# Which pressure gives ZnSiBiP (R3m) the lattice parameter c we want

So for ZnSiBiP (R3m), we're looking for the pressure where the lattice parameter c comes out at 20.8323 Å, within 0.0070 Å. The runs are AM05, done in SIESTA. The choices are 0, 0.5, 1, 1.5 and 2 GPa. Those are the only settings we can run.

The first run is at 0 GPa, and it gives 20.9473 Å. So far the value is too high. We know that pressure usually shortens the lattice parameters. So the next setting is 0.5 GPa. It gives 20.9024 Å. A linear estimate from the last two runs says about 1.28 GPa. Closest available is 1.5 GPa. It gives 20.8338 Å. That is inside the tolerance. We end the search after three runs.